### Finding the biaxial strain in the (0001) plane that gives La2O3 (P-3m1) a chosen strain normal to the plane

Calculations with PBEsol in VASP are used to find the biaxial strain in the (0001) plane at which La2O3 (P-3m1) has a strain normal to the plane of -1.66 %. A deviation of up to 0.30 % is accepted. Runs can only be done at -2.4, -1.2, +1.2 and +2.4 %.

The search starts at -2.4 %. The result is 3.08 %. So far the result is too high. It is known that a crystal that is stretched in a plane usually gets thinner across it. This points to -1.2 % as the next setting, which gives 1.54 %.

A straight line through the last two points crosses the target at about +1.3 %. Of the available settings, +1.2 % is nearest. It gives -1.57 %. This is within the tolerance, and the search ends after three runs.